**Finding the share of S replaced by Te at which BaS (rock salt) reaches a target Young's modulus**

We sought the share of S replaced by Te at which the Young's modulus of BaS (rock salt) reaches 46 GPa, within 2 GPa, using PET-OMAD-S calculations in UPET. Within this study, runs can be made at 0, 25, 50 and 100 % and at no other setting.

The first run, at 50 %, gives 50 GPa. The value exceeds the target, and with a single run the direction is unknown. At 25 %, a second calculation gives 56 GPa. On the other side, at 100 %, the next calculation gives 40 GPa, the previous step having gone the wrong way. Linear interpolation between the results for the adjacent settings 50 % and 100 % reaches the target of 46 GPa at about 70 %, but no available setting lies there. Both results fall outside the tolerance, and the closer one, 50 GPa, belongs to 50 %.